The task is to find the strain along [100] under uniaxial stress at which Ba2SrTi3O9 (Cmmm) has a uniaxial stress of 2.59 GPa, within 0.60 GPa, using rigid-ion Morse in LAMMPS 22 Jul 2025. Calculations are available only at the following settings: -2.4, -1.2, +1.2 and +2.4 %.

The first run, at +2.4 %, gives 5.31 GPa.

Because more stretching needs more tensile stress and the value so far is too high, -1.2 % is the setting to try next. It gives -3.00 GPa.

Drawing a straight line through the last two results puts the target near +1.2 %. At +1.2 %, the nearest setting, the value is 2.76 GPa.

The result meets the target of 2.59 GPa within the tolerance, so no further run is needed. The search took three runs.